The aim is to find, among 12 zinc-doped crystals, a crystal whose maximum gap near the Fermi level comes to 0.5 eV within 0.1 eV. The maximum gap near the Fermi level of one candidate at a time is calculated with r2SCAN+rVV10 in the unnamed code. Earlier calculations supply the change in volume per atom of the candidates, and the table below gathers these values.

| candidate | crystal structure | defect | change in volume (%) |
|---|---|---|---|
| CdSe | wurtzite | Zn-doped, cell of 36 atoms | −1.3 |
| LiTaO3 | R3c | Zn-doped, cell of 40 atoms | 0.5 |
| AlIn3P4 | P-42m | Zn-doped, −2.4% biaxial strain in the (001) plane, cell of 32 atoms | −0.1 |
| GaAs | zinc blende | Zn-doped, cell of 32 atoms | −0.3 |
| Ga6P5N | Cm | Zn-doped, cell of 36 atoms | −0.3 |
| CdSiP2 | I-42d | Zn-doped, cell of 32 atoms | 0.7 |
| Mg2AlAgTe4 | I-42m | Zn-doped, cell of 40 atoms | −0.2 |
| BaYCuS3 | Cmcm | Zn-doped, cell of 36 atoms | 0.5 |
| Sc2Ge2Te5 | P-3m1 | Zn-doped, cell of 36 atoms | 0.0 |
| PbTe | rock salt | Zn-doped, cell of 32 atoms | 0.0 |
| LiO | P6_3/mmc | Zn-doped, cell of 72 atoms | 1.1 |
| Ga3InAs4 | Amm2 | Zn-doped, cell of 32 atoms | −1.8 |

The choice of candidates followed a trend seen in earlier results for zinc-doped crystals, where a larger change in volume per atom mostly comes with a larger maximum gap near the Fermi level.

The first candidate is Zn-doped LiO, which gives 1.7 eV. To bring the value down, the search turns to Zn-doped GaAs, which has a smaller change in volume per atom of −0.3 %. Its result is 1.1 eV. The last two results, joined by a straight line, point to a change in volume per atom of about −1.7 %. Since Zn-doped Ga3InAs4 comes nearest among those left, with −1.8 %, it is calculated next and gives 0.5 eV. With this the search ended, since this crystal meets the target of 0.5 eV, after three runs in total.